Finding the pressure that gives TiPtTe4 (P2/m) a chosen lattice parameter a

The task is to find the pressure at which the lattice parameter a of TiPtTe4 (P2/m) reaches 5.7746 Å, within 0.0200 Å. We answer this with PBE+D3(BJ) calculations in VASP. Runs are limited to 0, 2, 4 and 6 GPa, and no other setting can be chosen.

The first run, at 2 GPa, gives 5.7280 Å. So far the result is too low, and pressure usually shortens the lattice parameters. The search therefore moves to 0 GPa, on the side that corrects this, and obtains 5.8158 Å. The target of 5.7746 Å lies between the results for 0 GPa and 2 GPa, which are neighbouring settings, but neither result is within the tolerance. The closer of the two is 0 GPa, with 5.8158 Å. A straight line between the two results reaches the target at about 0.9 GPa.